A wanted minimum direct gap sought among crystals that contain oxygen

The search concerns 11 crystals that contain oxygen, of which one with a minimum direct gap of 1.527 eV (within 0.100 eV) is wanted. Each minimum direct gap is calculated separately with PBEsol+D3 in GPAW 26.7.0.

The table below lists the formation energy of the candidates as known from earlier calculations.

\begin{tabular}{lrr}
\hline
candidate & structure & formation energy (eV/atom) \\
\hline
AlO & I4/mmm & -2.36 \\
LiS2ClO2 & Imm2 & 0.09 \\
Na2SiO3 & Cmc2\_1 & -2.41 \\
LiSe2ClO2 & Imm2 & 0.18 \\
InO & I4/mmm & -1.40 \\
GaO & I4/mmm & -1.60 \\
BaCaSn2O6 & P4/mmm & -2.30 \\
ZnO & zinc blende & -1.47 \\
Na2GeO3 & Cmc2\_1 & -1.85 \\
SrCaSn2O6 & P4/mmm & -2.29 \\
CaSn2PbO6 & P4/mmm & -1.87 \\
\hline
\end{tabular}

Among crystals that contain oxygen, a smaller minimum direct gap is mostly seen where the formation energy is higher, according to earlier results. This guides the selection.

The first candidate is CaSn2PbO6, for which a minimum direct gap of 1.806 eV is obtained.

This is too high, so a crystal with a higher formation energy is taken next: GaO, with -1.60 eV/atom. It gives 1.462 eV.

The target value of 1.527 eV is reached with this crystal, after two runs in total.